Finding the right thickness of a film with (110) faces for the ionisation energy of GaAs (zinc blende)

For GaAs (zinc blende), we want an ionisation energy of 5.22 eV (within 0.01 eV) and ask which thickness of a film with (110) faces gives it. Calculations with PBEsol in VASP were used to find out. The calculations could be done at 4, 6, 8 and 10.1 Å only.

We started at 8 Å and got 4.96 eV. That falls short of the target. To find out which direction helps, we made a second run at 10.1 Å and got 4.92 eV. The direction was wrong. On the other side, at 4 Å, the result is 5.22 eV. That lies within the tolerance of the target, so no more runs are needed.